**LiNiP2O7 (C2): finding the biaxial strain in the (100) plane that gives a chosen density**

I looked for the biaxial strain in the (100) plane at which LiNiP2O7 (C2) has a density of 3.67 g/cm³, allowing 0.01 g/cm³ either way, and used PBEsol in the unnamed code for every run. The available settings are -1.6, -0.8, 0, +0.8 and +1.6 %. No runs are possible between or beyond these values.

The first run, at +1.6 %, gave 3.58 g/cm³. The value so far is too low. Since stretching a crystal usually lowers its density, I moved to +0.8 %, which gave 3.61 g/cm³.

Drawing a straight line through the last two results, I expected the target near −0.80 %. The closest setting I could use was −0.8 %, which gave 3.67 g/cm³. Since this lies within the tolerance, no further runs were needed. The search took three runs in total.

The table below lists every run described above, in the order in which I made them.

```
strain (%)  density (g/cm³)
1.6                    3.58
0.8                    3.61
−0.8                   3.67
```